I looked for the biaxial strain in the (001) plane that brings the minimum direct gap of SeC2S2N2 (Pnma) to 2.51 eV, within 0.01 eV, using r2SCAN+D3(BJ)-ATM in the unnamed plane-wave code and trying one setting after another. The settings open to us are 0, +1.2, +2.4 and +3.6 %, and no other values can be run.

At 0 %, the first calculation came out at 2.60 eV. Because the run at the end of the range already gave too high a value, the remaining candidates all lay on one side of it. Of those, +1.2 % was next, and it gave 2.57 eV. Drawing a straight line through the last two results puts the target at roughly +3.6 %. The closest setting I could use was +3.6 %, and there the result was 2.51 eV. Since this lies within the tolerance, the search was complete after three runs.